The search looks among 9 crystals that contain zinc for one with a shear modulus of 49.7 GPa, within 2.0 GPa. Candidates are calculated one by one with MACE-MPA-0 in MACE 0.3.16. Below is the volume per atom of each candidate, taken from earlier calculations.

```
candidate	structure	volume per atom (Å³)
Zn3AsP	Cmme	19.79
ZnSiO3	R32	9.18
ZnCd3SeS3	Amm2	25.59
MgZn2SnO4	Pm	14.11
ZnPt5Si	P4/mmm	15.41
ZnAu	CsCl type	16.16
Mg3Zn2HgO6	P3m1	13.09
Mg5ZnSe6	P4/mmm	20.59
Zn3Al2SnO8	Cm	11.13
```

Earlier results for crystals that contain zinc show that those with a larger volume per atom mostly have a lower shear modulus. This trend guided the choice of candidates.

The search starts with MgZn2SnO4, which gives 19.2 GPa.

Too low, so the search moves to a smaller volume per atom. ZnSiO3, with 9.18 Å³, gives 77.7 GPa.

A straight line through the last two results puts the target at a volume per atom of about 11.54 Å³. Zn3Al2SnO8 comes nearest among those left, at 11.13 Å³, and gives 59.3 GPa.

A linear estimate from the last two results gives a volume per atom of about 12.15 Å³. Of the remaining candidates, Mg3Zn2HgO6 (13.09 Å³) is closest. It yields 30.8 GPa.

The results so far and the rule guiding the search place the wanted crystal at a volume per atom between 11.13 Å³ and 13.09 Å³. No untried candidate falls in this range. The closest result was that of Zn3Al2SnO8, at 59.3 GPa.